# The biaxial strain in the (0001) plane required for a prescribed density in MnO (R-3m)

I ask at which biaxial strain in the (0001) plane the density of MnO (R-3m) reaches 5.55 g/cm³, within 0.01 g/cm³, and answer this with r2SCAN calculations in VASP 6.6.1. For this question I was limited to -3.6, -2.4, -1.2 and 0 %.

My first run, at 0 %, gives 5.47 g/cm³.

At this point my result was too low. It is known that stretching a crystal usually lowers its density, so the next setting I chose was -1.2 %, and it yielded 5.55 g/cm³.

This matches the target of 5.55 g/cm³ within the tolerance, so I stopped the search after two runs.